We want to find the pressure that brings the volume per atom of Al2PN (P3m1) to 12.701 Å³, with a tolerance of 0.090 Å³, using PET-OMAD-S+D3(BJ) calculations in UPET. The setting cannot be varied freely here, because results can be obtained at 0, 5, 10, 15 and 20 GPa and at no other values.

Our first run is made at 0 GPa, and it gives 14.568 Å³. At this stage the value is too high. It is known that pressure lowers the volume per atom, and so the setting 10 GPa should bring the value closer to the target. The run gives 13.538 Å³. A linear estimate from the last two points puts the target at roughly 18.1 GPa, so the next run is at 20 GPa, the nearest setting we can use. It yields 12.752 Å³. Since this is close enough to the target of 12.701 Å³, no further runs are needed.